We seek, among 8 crystals of space group Fm-3m that contain silicon, a crystal with a density of 8.085 g/cm³ to within 0.200 g/cm³. Each candidate is calculated in turn with r2SCAN, using the unnamed plane-wave code.

The candidates are listed below together with their mean atomic mass, which is known already.

| candidate | mean atomic mass (u) |
|---|---|
| NiSi2 | 38.29 |
| TiSi3 | 33.03 |
| CoSi2 | 38.37 |
| Ta3Si | 142.73 |
| Be2Si | 15.37 |
| Si3Sn | 50.74 |
| Ni3Si | 51.04 |
| Mg2Si | 25.56 |

Previous calculations on crystals of space group Fm-3m that contain silicon indicate that the density is mostly higher where the mean atomic mass is higher. This relation, limited to crystals of space group Fm-3m that contain silicon, is used to choose the next candidate.

Taking Si3Sn as the first candidate, we obtain a density of 4.691 g/cm³. The value is below the target, and the next candidate is therefore Ni3Si, whose mean atomic mass of 51.04 u is higher. Its result is 8.087 g/cm³. That agrees with 8.085 g/cm³ within the tolerance, so this crystal is the one we were looking for.